At which pressure does the mean nearest-neighbour distance of Li2Se (antifluorite) reach 2.5394 Å, within 0.0050 Å? PBEsol calculations in Quantum ESPRESSO answer this. The entries for this crystal cover 0, 1.5, 3 and 6 GPa and no other settings.

A first calculation at 0 GPa yields 2.5712 Å. The current result is too high, and pressure usually brings the atoms closer together. The search therefore moves to 3 GPa. This gives 2.5092 Å. A linear estimate through the last two points gives about 1.5 GPa, so the next run is at 1.5 GPa. It yields 2.5381 Å. This satisfies the tolerance. No more settings are tried.

In the following table, the runs are listed in the order in which they were carried out.

| pressure (GPa) | mean nearest-neighbour distance (Å) |
|---|---|
| 0 | 2.5712 |
| 3 | 2.5092 |
| 1.5 | 2.5381 |